Finding the biaxial strain in the (001) plane that gives FeCuTeSe (Pmm2) a chosen density

For FeCuTeSe (Pmm2), the density should reach 6.34 g/cm³, within 0.01 g/cm³. The biaxial strain in the (001) plane needed is found with rev-vdW-DF2 in VASP. Calculations are available only at -1.6, -0.8, 0, +0.8 and +1.6 %.

The search starts at 0 %, which gives 6.29 g/cm³.

−0.8 % comes next and gives 6.34 g/cm³. It was chosen because the value so far is too low and stretching a crystal usually lowers its density.

The result is within the tolerance, and no further run is needed.